Calculations at the PBE+D3(BJ) level in GPAW are used here to find, one by one, which of 10 crystals of two elements has a density of 6.751 g/cm³, within 0.300 g/cm³. Each candidate comes with a known mean atomic mass, listed here.

\begin{tabular}{lrr}
\hline
candidate & structure & mean atomic mass (u) \\
\hline
PtO2 & CdI2 type & 75.69 \\
TaS2 & R3m & 81.69 \\
CoSe & P4/nmm & 68.95 \\
SnTe2 & CdI2 type & 124.64 \\
CrBr2 & C2/m & 70.60 \\
Na2O & antifluorite & 20.66 \\
SnS2 & CdI2 type & 60.94 \\
LuAu & CsCl type & 185.97 \\
AlCl3 & C2/m & 33.33 \\
ZnTe & P6\_222 & 96.49 \\
\hline
\end{tabular}

The choice of candidates draws on earlier results for crystals of two elements, in which those with a higher mean atomic mass mostly show a higher density. For the first candidate, Na2O, the density comes out at 2.489 g/cm³. Since the result is too low, PtO2 is chosen next for its higher mean atomic mass of 75.69 u, and it gives 10.623 g/cm³. From the last two results, a straight line points to a mean atomic mass of about 49.49 u. Closest to that is SnS2, with 60.94 u, which gives 4.512 g/cm³. Next, CoSe is chosen, since its mean atomic mass of 68.95 u lies nearest to the 66.34 u given by a straight line through the last two results. It gives 6.745 g/cm³. The search is complete after four runs, since this crystal meets the target.